This workflow searches for the pressure that brings the band gap of Mg7ZnO8 (P2/m) to 3.82 eV (tolerance 0.01 eV). Each run is a PBE calculation in VASP. The permitted settings are fixed at 0, 1.5, 3 and 4.5 GPa, and no other values can be requested.

A first calculation at 1.5 GPa returns 3.68 eV. Since the value is too low and one run gives no sense of direction, 3 GPa is tried next. The result is 3.75 eV. Drawing a straight line through the two most recent points suggests about 4.5 GPa. The closest setting that can be used is 4.5 GPa, yielding 3.82 eV. That is within the tolerance of the target value, and no further runs are needed.